Which strain along [110] under uniaxial stress puts the volume per atom of CsTlCl3 (Fm-3m) at 33.611 Å³, within 0.010 Å³? Calculations with PET-OMAD-S in UPET settle it. Runs are only available at -1, 0, +1 and +2 %.

Starting at +1 %: 33.636 Å³. Since stretching a crystal usually gives it more volume and the value so far is too high, 0 % is the next setting to try. It gives 33.576 Å³. There is no setting that hits 33.611 Å³. It falls between the results of the adjacent settings 0 % and +1 %, both outside the tolerance. Closest: +1 %, with 33.636 Å³. By linear interpolation the target corresponds to about +0.6 %.